We sought the share of Sr replaced by Ca at which the bulk modulus of Sr3PbO (Pm-3m) reaches 54.99 GPa, within 0.50 GPa, using WC calculations in SIESTA. Only the settings 0, 33.3, 66.7 and 100 % are accessible in the present set of runs.

Our initial setting of 100 % gives 58.62 GPa. 33.3 % was tried next, because the first run, made at the end of the range of settings, gave a value that was too high and left candidates on one side only. It gave 51.64 GPa. A straight line through the last two runs reaches the target at about 65 %. The nearest available setting, 66.7 %, gives 54.90 GPa. The result agrees with the target of 54.99 GPa within the tolerance, so the search stopped here.